## Minimum optical phonon frequency of Sc2Ge2O7 (C2/m) as a function of biaxial strain in the (100) plane

At which biaxial strain in the (100) plane does the minimum optical phonon frequency of Sc2Ge2O7 (C2/m) come to 131.4 cm⁻¹, within 0.6 cm⁻¹? Calculations with rigid-ion Morse, performed in LAMMPS, are used to answer this. Only the following settings can be evaluated: -1.5, -0.75, 0, +0.75 and +1.5 %.

An initial run is made at 0 % and gives 128.6 cm⁻¹. With the value too low and only one run available, the correct direction is unknown. A run at +1.5 % gives 120.8 cm⁻¹. A linear estimate from the last two runs places the target near -0.54 %. The run is therefore made at -0.75 %, the closest available setting, and gives 131.2 cm⁻¹. The result agrees with the target of 131.4 cm⁻¹ within the tolerance, so no further runs are needed.